The task is to find the biaxial strain in the (001) plane at which VW3 (Cmmm) has an in-plane stress of 4.28 GPa. A deviation of 0.50 GPa is allowed. Each run uses PBEsol in Quantum ESPRESSO. The calculations can be done only at -1, -0.5, +0.5 and +1 %.

We start at +0.5 %. The result is 2.29 GPa. The last result was too low. The next step follows from the fact that more stretching needs more tensile stress. We therefore try +1 %. The run gives 4.48 GPa. This result matches 4.28 GPa within the tolerance. So the search is complete. By interpolation between the runs, the value 4.28 GPa lies at about +0.954 %.